Search among crystals that contain silicon for a given band gap

This search covers 12 crystals that contain silicon. The target band gap is 2.41 eV, within 0.10 eV. Candidates are calculated one after the other with LDA in GPAW. These calculations start from structures relaxed with another method, PBEsol.

The mean atomic mass is already known for each candidate:

| candidate | structure | mean atomic mass (u) |
|---|---|---|
| Zr2SiGeO8 | Cmm2 | 34.26 |
| ZnSiN2 | P3m1 | 30.37 |
| Si3Ge | R3m | 39.22 |
| HfSiGe4N8 | R3m | 43.51 |
| Si3Sn3P8 | P-6 | 49.16 |
| MnNi2Si | Heusler | 50.10 |
| HfSi2GeO8 | I-4m2 | 36.27 |
| SiGeSn2 | R3m | 84.53 |
| Co3PdSi4 | R3 | 49.44 |
| ScInSi2O7 | C2 | 29.81 |
| Zr3HfSi4Se4 | I4mm | 73.37 |
| ZrSi3O8 | P3 | 25.29 |

Earlier data on crystals that contain silicon: mean atomic mass and band gap mostly move in opposite directions. So a higher mean atomic mass points to a smaller band gap. This guides the selection. Run 1 is for SiGeSn2. It gives 0.00 eV. This is too low. The next choice is MnNi2Si, whose mean atomic mass is lower, at 50.10 u. It gives 0.00 eV. The last result is too low, so the search moves to a lower mean atomic mass. ZrSi3O8 (25.29 u) gives 4.94 eV. A linear estimate places the target near a mean atomic mass of 38.00 u. The next candidate is Si3Ge (39.22 u), the closest of those remaining, with a result of 0.43 eV. A straight line through the last two results puts the target at a mean atomic mass of about 33.10 u. Of the candidates left, Zr2SiGeO8 comes nearest with 34.26 u, and it gives 2.43 eV. This crystal is the one sought. The search ends.